For NiPdGe2 (Pmn2_1), we look for the biaxial strain in the (010) plane at which the mean nearest-neighbour distance equals 2.4249 Å within a tolerance of 0.0007 Å. The answer is found by running PBE calculations in Quantum ESPRESSO 7.5 at several settings. Because runs are possible only at -2.4, -1.6, -0.8 and 0 %, any setting outside this list lies beyond what the data set can address.

At 0 %, the starting point, the calculation yields 2.4378 Å. The value so far was too high, and since stretching a crystal usually moves its atoms apart, the search moved to -0.8 %, which gave 2.4325 Å.

According to a linear estimate based on the last two runs, the target is reached at about -1.95 %. The nearest available setting is -1.6 %, where the result is 2.4289 Å. Drawing a straight line through the two most recent results puts the target at about -2.49 %. The closest setting that can be used is -2.4 %, which gives 2.4247 Å. With this the search was complete, since the result is within the tolerance.